For WMo3Si8 (Immm), we search for the biaxial strain in the (010) plane that brings the mean nearest-neighbour distance to 2.5842 Å, allowing a deviation of 0.0004 Å. All runs use r2SCAN in VASP. Only the following settings are available for runs: 0, +0.5, +1 and +1.5 %.

We begin at 0 % and obtain 2.5852 Å. The result at the extreme setting exceeds the target, which leaves settings on a single side. Of these, +0.5 % is the next to run, and it returns 2.5841 Å. That is within the tolerance, and the search is complete. Between the runs, interpolation puts the exact target of 2.5842 Å at about +0.455 %.